The task is to find the share of Al replaced by In that gives Al2GaAsP2 (Cm) a volume per atom of 24.53 Å³ within 0.20 Å³. Each run is an r2SCAN calculation in VASP 6.6.1. Calculations can only be done at 0, 25, 50, 75 and 100 %.

I started at 75 %, which gives 23.72 Å³. That is too low, and one run does not show which way to go, so the second run is at 100 %. It gives 24.67 Å³. That is within the tolerance, so the search stops here. An interpolation between the runs puts the exact value of 24.53 Å³ at roughly 96.3 %.